# Identification of a crystal with a specified band gap among crystals that contain gallium

A crystal with a band gap of 0.725 eV, within a tolerance of 0.100 eV, is sought among 14 crystals that contain gallium. Calculations are performed one crystal at a time, with LDA in SIESTA. All structures were relaxed beforehand with HSE06, and these geometries were kept for the present calculations.

The table below lists the candidates together with their mean atomic mass, which is available beforehand.

<table>
<tr><th>candidate</th><th>structure</th><th>mean atomic mass (u)</th></tr>
<tr><td>TaGaO4</td><td>P2/c</td><td>52.44</td></tr>
<tr><td>ScGa2InO6</td><td>Imm2</td><td>39.52</td></tr>
<tr><td>GaN</td><td>zinc blende</td><td>41.87</td></tr>
<tr><td>AlGa2Ag3S6</td><td>P31c</td><td>56.87</td></tr>
<tr><td>ZnGa2CdCu2S6</td><td>P1</td><td>53.06</td></tr>
<tr><td>ScGa3N4</td><td>P-43m</td><td>38.77</td></tr>
<tr><td>MgGa2SiAs4</td><td>I-42m</td><td>61.44</td></tr>
<tr><td>AlGa2Ag3S6</td><td>P31m</td><td>56.87</td></tr>
<tr><td>Ga6Cu2AsP3Te4</td><td>Fmm2</td><td>76.48</td></tr>
<tr><td>Li3AlGa2O6</td><td>Cm</td><td>23.60</td></tr>
<tr><td>MgGa2SiAs4</td><td>Ama2</td><td>61.44</td></tr>
<tr><td>AlGa2N3</td><td>P3m1</td><td>34.74</td></tr>
<tr><td>Ga6Cu2As3PTe4</td><td>Fmm2</td><td>81.97</td></tr>
<tr><td>GaAgO2</td><td>R-3m</td><td>52.40</td></tr>
</table>

The choice of candidates is guided by earlier results for crystals that contain gallium, in which a higher mean atomic mass mostly goes with a smaller band gap.

The search begins with AlGa2Ag3S6 (P31m), giving 0.954 eV. To bring the value down, the search moved to a higher mean atomic mass: MgGa2SiAs4 (I-42m), with 61.44 u, gave 0.632 eV. The value falls within the tolerance, so the search was stopped at this crystal.